## The energy above the bulk of sheets that contain iodine: a targeted search

We look for a crystal among 14 sheets that contain iodine whose energy above the bulk is 0.356 J/m², to within 0.008 J/m². Each candidate is calculated separately with PBE+D3(BJ), using Quantum ESPRESSO 7.5.

The following table gives, for each candidate, the mean nearest-neighbour distance as found in earlier calculations.

| candidate | form | mean nearest-neighbour distance (Å) |
|---|---|---|
| CdI2 | 2 layers | 3.0046 |
| Ag4I2BrCl | single layer | 2.7456 |
| Sr2CuI2O2 | 2 layers | 2.5604 |
| PbI2 | 3 layers | 3.2392 |
| LiIO4 | single layer | 1.8363 |
| HgI2 | 2 layers | 2.8378 |
| LaI3 | 2 layers | 3.1654 |
| LaI2 | 2 layers | 3.3448 |
| LiInI2Br2 | single layer | 2.7688 |
| Be2PI | single layer | 2.1732 |
| AgI | 2 layers | 2.8901 |
| BiTeI | 2 layers | 3.1181 |
| BiSbI6 | single layer | 3.0459 |
| BiSbS2I2 | single layer | 2.7532 |

Previous results for sheets that contain iodine suggest a rule we can use here: a larger mean nearest-neighbour distance mostly comes with a lower energy above the bulk. We pick candidates accordingly. We begin with BiSbS2I2. Result: 0.559 J/m². The result is above the target. We therefore choose a candidate with a larger mean nearest-neighbour distance, namely LaI2 (3.3448 Å), and obtain 0.351 J/m². This is within tolerance: LaI2, with 0.351 J/m² (target 0.356 J/m², two runs in total).